This section follows a search for the pressure that brings the lattice parameter a of SnTeS (P3m1) to 3.811 Å, with a tolerance of 0.005 Å, based on PBE+D3(BJ) runs in VASP 6.6.1. Runs are available at 0, 2, 4 and 6 GPa and at no other settings, which means the setting in question can only be one of these.

The search begins at 2 GPa, where the result is 3.846 Å. It is known that pressure usually shortens the lattice parameters. With the current value too high, this pointed the search toward 6 GPa, and the run there gave 3.782 Å. Drawing a straight line through the two most recent points puts the target at roughly 4.2 GPa, and the run at 4 GPa, the nearest available setting, yields 3.813 Å. The result is within the tolerance of the target, which concludes the search.

Taken together, the runs described above are summarized below in the order of their execution.

| pressure (GPa) | a (Å) |
|---|---|
| 2 | 3.846 |
| 6 | 3.782 |
| 4 | 3.813 |